Search over strain along [100] under uniaxial stress for the minimum direct gap of ZrHfMo4O16 (C2/m)

This search looks for the strain along [100] under uniaxial stress that gives ZrHfMo4O16 (C2/m) a minimum direct gap of 4.32 eV, with a tolerance of 0.01 eV. All runs use HSE06 in VASP. Before these calculations, all structures had been relaxed with PBEsol. The available settings are limited to 0, +1, +2 and +3 %.

The first run, at 0 %, gives 4.27 eV. Run one, at the end of the available range, fell short of the target. This left settings on a single side only. The next choice was +1 %, with a result of 4.28 eV. Still short of the target after a step in the right direction, the search moves on to +2 %: 4.32 eV. This is within the tolerance. The search ends after three runs.